One at a time, 13 crystals that contain selenium are calculated with HSEsol in VASP 6.6.1 until one reaches a band gap of 3.341 eV, within 0.090 eV. The geometries used here were relaxed with LDA in an earlier step. The mean atomic mass is already known for every candidate:

\begin{tabular}{lrr}
\hline
candidate & structure & mean atomic mass (u) \\
\hline
Zn4TeSe3 & Cm & 78.3 \\
NaNbSeS & P-6m2 & 56.7 \\
TlBiTeSe & R3m & 155.0 \\
Ag2Se & Cmcm & 98.2 \\
Mg6TeSe5 & R3 & 55.7 \\
Zn5CdTeSe3S2 & Cm & 72.3 \\
ZnIn2Se2S2 & Cmm2 & 73.9 \\
HfHg2Se4 & I-4 & 127.9 \\
ZnHgSe2 & R3m & 106.0 \\
CdSe & wurtzite & 95.7 \\
ZnHgSe2 & P-4m2 & 106.0 \\
Sc2ZnSe2S2 & Cmm2 & 53.9 \\
HgCdSe2 & P-4m2 & 117.7 \\
\hline
\end{tabular}

Earlier results for crystals that contain selenium show that a higher mean atomic mass mostly goes with a smaller band gap. This guides the choice.

First calculated is TlBiTeSe: 0.252 eV.

Too low, so the search moves to a lower mean atomic mass and takes Mg6TeSe5 (55.7 u), which yields 3.353 eV.

This crystal is the one sought, and the search ends.